### Finding a target ionisation energy among films that contain zinc

The goal here is to find, among 9 films that contain zinc, one with an ionisation energy of 6.48 eV, within 0.03 eV. Candidates were calculated one after another with PBEsol in the unnamed plane-wave code. The mean nearest-neighbour distance of each candidate is known from earlier calculations and listed below.

```
candidate	crystal structure	film	mean nearest-neighbour distance (Å)
ZnCdSeS(11-20)	R3m	8.0 Å	2.38
ZnAl4As4Se(11-20)	R3m	8.0 Å	2.41
HgZnTe2(11-20)	R3m	6.7 Å	2.64
MgZn3O4(11-20)	R3m	8.1 Å	1.91
ZnTe(110)	zinc blende	17.3 Å	2.60
ScZnInO4(11-20)	R3m	8.5 Å	1.99
K4ZnP2(11-20)	R-3m	11.2 Å	2.75
MgZn2Cd2Te5(11-20)	R3m	4.5 Å	2.63
Ca6Zn4S5F10(11-20)	–	10 Å, Zn at the surface	2.15
```

The choice is guided by earlier results for films that contain zinc. In these, crystals with a larger mean nearest-neighbour distance mostly have a lower ionisation energy.

The search begins with HgZnTe2(11-20), which gives 5.07 eV. The value falls short, which points to a crystal with a smaller mean nearest-neighbour distance. Next is Ca6Zn4S5F10(11-20) (2.15 Å), giving 6.48 eV. That matches the target of 6.48 eV, and the search ends with this crystal.